Using revPBE+D3(BJ) in CP2K, we calculate the band gap of 9 crystals of space group R-3m one by one until a value of 3.24 eV, within 0.10 eV, is found.

For each candidate, the volume per atom from earlier calculations is given below.

<table>
<tr><th>candidate</th><th>volume per atom (Å³)</th></tr>
<tr><td>Bi</td><td>33.8</td></tr>
<tr><td>Al2AsP</td><td>16.2</td></tr>
<tr><td>NaBiSe2</td><td>25.7</td></tr>
<tr><td>Cd2TeSe</td><td>24.5</td></tr>
<tr><td>MgO2</td><td>10.3</td></tr>
<tr><td>LiHF2</td><td>8.8</td></tr>
<tr><td>Al2BiP</td><td>19.6</td></tr>
<tr><td>Al2SbP</td><td>18.5</td></tr>
<tr><td>RbNaI2O8</td><td>18.1</td></tr>
</table>

Among crystals of space group R-3m, a larger volume per atom mostly goes with a smaller band gap, according to earlier results. The search uses this trend.

Al2BiP is calculated first and gives a band gap of 0.00 eV.

This is below the target, so a crystal with a smaller volume per atom is next: MgO2, with 10.3 Å³. It gives 2.45 eV.

Being below the target, the result calls for a smaller volume per atom. The next candidate, LiHF2 at 8.8 Å³, gives 8.33 eV.

The search ended without a match. The results so far and the rule that guided the search place the wanted crystal at a volume per atom between 8.8 Å³ and 10.3 Å³, but none of the untried candidates falls in that range. The closest value came from MgO2, at 2.45 eV.